**AuSn (NiAs type): finding the strain along [0001] under uniaxial stress that gives a target transverse strain**

This study searches for the strain along [0001] under uniaxial stress that brings the transverse strain of AuSn (NiAs type) to 0.122 %, to within 0.020 %, using HSE12 calculations in the unnamed code. Only the settings -1, -0.5, +0.5 and +1 % were available for the runs.

We start at +0.5 %, where the calculation yields −0.122 %.

At this point the result is too low. It is known that a crystal that is stretched in one direction usually shrinks across it. This points the search toward −0.5 %, where the value is 0.111 %. That value is close enough to the target of 0.122 %, and no further runs are needed.